Which crystal, of 10 crystals of two elements, reaches a minimum direct gap of 3.4 eV, within 0.2 eV? Candidates are calculated singly with PBE+D3(BJ) in CP2K. All geometries come from an earlier relaxation with PBEsol. The table lists the known mean atomic mass for each candidate.

```
candidate	structure	mean atomic mass (u)
Si3N4	P6_3/m	20.04
MgS	rock salt	28.18
Lu2O3	P-3m1	79.59
NaF	rock salt	20.99
ZnSe2	Pa-3	74.44
Sn3N4	P31c	58.88
Li3As	P6_3/mmc	23.94
Al2O3	C2/m	20.39
ZnS	R3m	48.72
BAs	zinc blende	42.87
```

For crystals of two elements, earlier results link a higher mean atomic mass to a smaller minimum direct gap in most cases, which helps pick the next candidate.

The first candidate is NaF, with a minimum direct gap of 6.3 eV. Above the target. Sn3N4 has a higher mean atomic mass, 58.88 u, and gives 0.5 eV. Linear estimate: a mean atomic mass of about 39.94 u. Nearest remaining candidate: BAs, at 42.87 u. Result: 3.3 eV. That matches 3.4 eV within the tolerance. The search stops after three runs.